Calculations with MACE at the MACE-MPA-0 level are employed to determine the biaxial strain in the (0001) plane at which the density of MgGeN2 (P3m1) equals 4.28 g/cm³ within 0.01 g/cm³. It should be kept in mind that the available settings are limited to -2, -1, 0, +1 and +2 %.

At 0 %, the initial calculation yields 4.15 g/cm³. The result so far was too low, and since stretching a crystal usually lowers its density, the next run used -2 %, which gave 4.28 g/cm³. This value is within the tolerance of the target, so no further runs were needed, and the search was complete after two runs.